We look for a density of states near the Fermi level of 0.32 states/eV per atom, to within 0.01 states/eV per atom, among 9 films that contain boron, calculating the candidates one by one with PBEsol in Quantum ESPRESSO 7.5. From earlier calculations, the mean nearest-neighbour distance of each candidate is already known, and the table below lists these values.

```
candidate        crystal structure                     film  mean nearest-neighbour distance (Å)
Co2AuRe3B3(100)                  –   8 Å, Au at the surface                                 2.15
FeCo2NiB2(110)                Fmm2                    5.4 Å                                 2.02
MnCoMoB4(001)                    –  12 Å, Mn at the surface                                 1.94
CrB4(010)                     Pnnm                    8.2 Å                                 1.76
MnB(001)                      Pnma                    8.1 Å                                 1.93
ScVB2(010)                  P2_1/m                    4.6 Å                                 1.98
Nb3B2(100)                  P4/mbm                    6.2 Å                                 2.12
FeCoB2(100)                 Pmn2_1                    6.0 Å                                 1.92
FeNiB(010)                    Ima2                   10.0 Å                                 2.04
```

To choose the next candidate, we rely on a trend seen in earlier results for films that contain boron: a larger mean nearest-neighbour distance mostly comes with a higher density of states near the Fermi level. Our first choice is FeNiB(010). Its density of states near the Fermi level is 0.76 states/eV per atom. The result is above the target, so we pick a crystal with a smaller mean nearest-neighbour distance. CrB4(010), at 1.76 Å, gives 0.32 states/eV per atom. This is the crystal we were looking for, and the search ends here.